We want the biaxial strain in the plane normal to [001] at which Al2O3 (corundum) has a volume per atom of 8.22 Å³, give or take 0.03 Å³. To find it we run r2SCAN calculations with the unnamed plane-wave code. We're limited here, because the only settings available for a run are -2.52, -1.91, 0 and +2.2 %.

We start at 0 %, which gives 8.49 Å³. What we have so far is too high. Physics helps here: stretching a crystal usually gives it more volume. Following that, the next setting is −1.91 %, and it gives 8.24 Å³. This lands close enough to 8.22 Å³, so we are done after two runs.